Calculations with PBEsol (VASP) are used to find the biaxial strain in the (001) plane that brings the volume per atom of NaAg3I4 (P-43m) to 35.488 Å³, within 0.020 Å³. Calculations are available only at the following settings: -1.5, -0.75, 0, +0.75 and +1.5 %.

At 0 %, the initial calculation yields 35.711 Å³.

The current value is too high. Since stretching a crystal usually gives it more volume, the next run uses -0.75 % and gives 35.604 Å³.

From a straight line through the last two runs, the target lies at about -1.56 %. The run at -1.5 %, the closest available setting, gives 35.483 Å³.

This meets the target of 35.488 Å³ within tolerance, and the search stops.